Question: what share of Se replaced by Te gives Ge4Se3S (single layer) a lattice parameter a of 3.9527 Å, within 0.0090 Å? Runs at several settings with PBEsol in GPAW answer it. The available settings are 0, 33.3, 66.7, 83.3 and 100 %. Runs at other values are not possible.

We start at 66.7 % and obtain 4.0267 Å. The value is above the target. With a single point the direction is not yet known, so we try 0 % next and get 3.8998 Å.

A straight line through the last two runs reaches the target at about 28 %. The nearest available setting is 33.3 %, which gives 3.9559 Å. The result falls within the tolerance. No further runs are needed.